The aim is to identify, among 12 crystals that contain tin, a crystal with a formation energy within 0.0800 eV/atom of -0.6771 eV/atom. The formation energy is obtained with r2SCAN in VASP 6.6.1 for a single candidate at a time. The table below gives, for each candidate, the volume per atom obtained in earlier calculations.

```
candidate,structure,volume per atom (Å³)
TiSiSn2O8,P3m1,24.3
SiGe2SnO8,P-1,9.6
SnO2,P3_221,16.6
Ge2Sn,P3m1,26.9
Cd4SnTe2S3,I4mm,24.8
Sc9InSn2B3,P-3m1,20.3
Si3SnO8,Immm,8.9
CoSnO3,R-3,11.4
HfSnS4,Imma,23.4
GeSnTe2,Fd-3m,29.4
Cd4SiSnO8,F-43m,12.9
SnS,rock salt,24.5
```

Among crystals that contain tin, a larger volume per atom has generally gone together with a higher formation energy in earlier results, and the search makes use of this. The search begins with Ge2Sn. Its formation energy is calculated to be 0.0792 eV/atom. Being too high, this result points to a crystal with a smaller volume per atom. The choice falls on Sc9InSn2B3 (20.3 Å³), which yields -0.6414 eV/atom. This crystal therefore meets the requirement, and the search ends.